Candidates among crystals of space group Fm-3m that contain molybdenum for a specified density of states near the Fermi level

I search 10 crystals of space group Fm-3m that contain molybdenum for a density of states near the Fermi level of 0.976 states/eV per atom ± 0.020 states/eV per atom, calculating one candidate after another with PBEsol in Quantum ESPRESSO. Known values of the mean atomic mass for the candidates:

| candidate | mean atomic mass (u) |
|---|---|
| InMo3 | 101 |
| Ba2CoMoO6 | 53 |
| Ba2NiMoSe6 | 90 |
| Ba2NiMoS6 | 62 |
| BaSrMo2O6 | 51 |
| Ba2TiMoO6 | 51 |
| Ba2ZrMoO6 | 56 |
| Sr2FeMoS6 | 52 |
| Tl6Mo | 189 |
| Sr2NiMoSe6 | 80 |

Guide for the choice: in earlier results for crystals of space group Fm-3m that contain molybdenum, crystals with a higher mean atomic mass have mostly had a higher density of states near the Fermi level.

Starting with Sr2FeMoS6, I obtain 0.707 states/eV per atom. That is too low, so I turn to a crystal with a higher mean atomic mass: InMo3, at 101 u. It gives 0.799 states/eV per atom. Too low. I pick Tl6Mo, with a higher mean atomic mass of 189 u, and get 0.980 states/eV per atom. It matches the target of 0.976 states/eV per atom, and I stop after three runs.